# A target band gap among crystals that contain silicon

The task is to pick, from 15 crystals that contain silicon, one with a band gap of 3.4 eV, allowing 0.2 eV either way. The band gap of each candidate is calculated with PBE+D3(BJ) in GPAW 26.7.0, one at a time. The structures themselves come from an earlier relaxation with PBEsol, not from the method used for the properties. We do not need to calculate the mean atomic mass, because it is already known for all candidates, and the table lists it.

| candidate | structure | mean atomic mass (u) |
|---|---|---|
| Ag6SiSb | Pmm2 | 100 |
| Cd2SiO4 | spinel | 45 |
| Si2GeC | Cm | 35 |
| Cd2SiGeN4 | P2_1 | 48 |
| Si3SnO8 | Fmm2 | 28 |
| ZnSiBi2 | I-42d | 128 |
| SiO2 | I4_1/amd | 20 |
| MgSiO3 | R-3c | 20 |
| Ba2Si | Pnma | 101 |
| Sr2Si | Pnma | 68 |
| In2SiGeO7 | Cm | 40 |
| Si2GeSnO8 | P2 | 31 |
| Si2GeC | P3m1 | 35 |
| Ge2SiN4 | Cc | 33 |
| CdSiP2 | R3m | 51 |

Among crystals that contain silicon, earlier results show that the band gap is mostly smaller when the mean atomic mass is higher. This guided which candidate we tried.

We begin the search with Cd2SiO4 and obtain a band gap of 1.2 eV. That lies below the target, so we move to MgSiO3, which has a lower mean atomic mass of 20 u. The calculation gives 3.8 eV. The result is above the target. Following the rule of thumb, we turn to a higher mean atomic mass and try Si3SnO8 (28 u), which gives 3.5 eV. The calculation for Si3SnO8 gives 3.5 eV, which meets the target. We needed three runs in all.